This section finds the biaxial strain in its plane at which the effective hole mass of Ge3SnSe4 (single layer) comes to 0.20 mₑ, within 0.01 mₑ, using calculations with PBE in GPAW 26.7.0. Calculations are available only at -1.6, -0.8, 0, +0.8 and +1.6 %.

A first run at -1.6 % yields 0.15 mₑ. At the first setting, which lies at the edge of the range, the value was too low. The search continues on the only side left, with 0 %, and the result is 0.20 mₑ. That is close enough to the target of 0.20 mₑ, and the search stops here.